# The strain along [010] under uniaxial stress at which HfTi7Si8 (Pmmm) reaches the wanted mean nearest-neighbour distance

I looked for the strain along [010] under uniaxial stress at which HfTi7Si8 (Pmmm) has a mean nearest-neighbour distance of 2.602 Å, within 0.002 Å. The runs used PET-MAD-S 1.6 in UPET 0.3.1. Keep in mind that the settings are limited to -1.6, -0.8, 0, +0.8 and +1.6 %.

First I tried 0 %. The result was 2.617 Å. So far the value is too high. Since stretching a crystal usually moves its atoms apart, the next setting should be -1.6 %. It gives 2.599 Å. The target sits between what -1.6 % and 0 % gave. A run at -0.8 %, between them, gave 2.608 Å. Neither -1.6 % nor -0.8 % is within the tolerance, though 2.602 Å lies between their results. They are neighbours, so nothing is left to try. The nearer one is -1.6 %, at 2.599 Å. A linear estimate gives about -1.33 %.